### Crystals of two elements: search for a crystal with the required mean nearest-neighbour distance

This record covers a search among 10 crystals of two elements for a mean nearest-neighbour distance of 2.11 Å within 0.01 Å. The mean nearest-neighbour distance of each candidate was calculated individually, using PBEsol in GPAW 26.7.0.

The mean atomic mass of each candidate was already known and is listed below.

\begin{tabular}{lrr}
\hline
candidate & structure & mean atomic mass (u) \\
\hline
Si3Sn5 & P3m1 & 84.7 \\
ScAs & zinc blende & 59.9 \\
RhRu5 & P-6m2 & 101.4 \\
Hf5Si3 & P6\_3/mcm & 122.1 \\
AlNi & WC type & 42.8 \\
HfTa3 & Cmmm & 180.3 \\
AgAu3 & Cu3Au type & 174.7 \\
SiS2 & Fd-3m & 30.7 \\
LiRh & WC type & 54.9 \\
Al2Cu & Immm & 39.2 \\
\hline
\end{tabular}

The choice was guided by earlier results for crystals of two elements, among which a higher mean atomic mass mostly went with a larger mean nearest-neighbour distance.

The initial candidate, ScAs, yielded a mean nearest-neighbour distance of 2.62 Å. Too high. The next candidate, SiS2, had a lower mean atomic mass (30.7 u) and gave 2.11 Å. The requirement was met, and no further crystals were examined.